Finding the strain along [001] under uniaxial stress at which CdTe (zinc blende) reaches a target minimum direct gap

For CdTe (zinc blende), the strain along [001] under uniaxial stress is varied until the minimum direct gap comes to 1.247 eV, within 0.004 eV. The calculations use RS-DDH in VASP 6.6.1. All calculations start from structures previously relaxed with r2SCAN. The choice of setting is restricted to 0, +1, +2 and +3 %.

A first calculation at 0 % yields 1.305 eV. The value from the first run, taken at a range limit, exceeds the target. The search continues on the one open side with +2 %, which gives 1.247 eV. This matches the target within tolerance. Two runs in total.